## The mean nearest-neighbour distance of Pb4Sb2Te2S5 (R-3m) as a function of strain along [1-100] under uniaxial stress

To pin down the strain along [1-100] under uniaxial stress at which Pb4Sb2Te2S5 (R-3m) had a mean nearest-neighbour distance of 2.949 Å, within 0.001 Å, a series of rev-vdW-DF2 runs was made in VASP. Only a fixed set of settings was available for the simulations: -2.4, -1.6, -0.8 and 0 %.

The search began at -1.6 %, which gave 2.955 Å.

With the current value too high, the search drew on a basic fact: stretching a crystal usually moves its atoms apart. Following it, the next run was made at -2.4 % and gave 2.949 Å.

The value was within the tolerance of the target, which ended the search after two runs.